# Searching films with (11-20) faces for a wanted ionisation energy

This entry follows a search through 9 films with (11-20) faces for an ionisation energy of 8.58 eV, within 0.07 eV. Each candidate is calculated in turn with HSE06, using the unnamed code. Before these calculations, all structures had been relaxed with PBE.

The band gap of every candidate is already known from earlier calculations:

```json
[
  {"candidate": "Cd2Hg2SeS3(11-20)", "crystal structure": "P3m1", "film": "10.7 Å", "band gap (eV)": 2.08},
  {"candidate": "Sn4PbTe2S3(11-20)", "crystal structure": "R3m", "film": "8.6 Å", "band gap (eV)": 1.42},
  {"candidate": "In2AsP(11-20)", "crystal structure": "R3m", "film": "6.4 Å", "band gap (eV)": 1.15},
  {"candidate": "Zn2SeS(11-20)", "crystal structure": "–", "film": "8 Å, S at the surface", "band gap (eV)": 3.22},
  {"candidate": "Al5P3N2(11-20)", "crystal structure": "R3m", "film": "7.2 Å", "band gap (eV)": 2.32},
  {"candidate": "ScAlMgO4(11-20)", "crystal structure": "R3m", "film": "6.5 Å", "band gap (eV)": 5.11},
  {"candidate": "CuScO2(11-20)", "crystal structure": "P6_3/mmc", "film": "6.5 Å", "band gap (eV)": 3.47},
  {"candidate": "In4SbAs3(11-20)", "crystal structure": "P3m1", "film": "11.1 Å", "band gap (eV)": 1.10},
  {"candidate": "RbTlSnF6(11-20)", "crystal structure": "P3m1", "film": "12.4 Å", "band gap (eV)": 6.20}
]
```

The choice is guided by earlier results for films with (11-20) faces, where the ionisation energy is mostly higher when the band gap is larger. The first candidate is CuScO2(11-20), with an ionisation energy of 5.09 eV. That is too low, so next comes a crystal with a larger band gap: RbTlSnF6(11-20), at 6.20 eV. It gives 8.62 eV. This is the crystal the search was after, found after two runs.